We search among 15 crystals that contain selenium for a crystal with a volume per atom of 18.73 Å³, within 0.50 Å³. We calculate the volume per atom for one candidate at a time with MACE-MPA-0 in MACE 0.3.16.

The table below lists the mean atomic mass, which we know in advance for all candidates.

| candidate | mean atomic mass (u) |
|---|---|
| TiPbSe3 (Amm2) | 98 |
| Cs2Pt3Se4 (Fmmm) | 130 |
| Ba2ZrTiSe6 (Fm-3m) | 89 |
| MgPbSeC (R3m) | 81 |
| KCrSe2 (R-3m) | 62 |
| Mg2Cd6Se5S3 (Cm) | 76 |
| SrGa2Se4 (Cccm) | 78 |
| Zn8SeS6O (F-43m) | 51 |
| Y2Te2Se (P-6m2) | 102 |
| BaZrAu2Se4 (Imm2) | 117 |
| Lu4TiSe4O4 (C2/m) | 87 |
| MgCd3Se2S2 (Cmm2) | 73 |
| RbLuSe2 (R-3m) | 105 |
| LiBSe2 (R3m) | 44 |
| Ga2SeS (Pmn2_1) | 63 |

In earlier results for crystals that contain selenium, crystals with a higher mean atomic mass mostly show a larger volume per atom. The search relies on this trend.

1. Ga2SeS comes first, with a calculated volume per atom of 25.65 Å³.
2. The value exceeds the target. We therefore choose Zn8SeS6O, whose mean atomic mass is lower at 51 u, and obtain 19.47 Å³.
3. A straight line through the last two results puts the target at a mean atomic mass of about 50 u. Of the remaining candidates, LiBSe2 comes closest (44 u) and gives 18.68 Å³.

The value matches the target of 18.73 Å³ within the tolerance, so this crystal ends the search after three runs.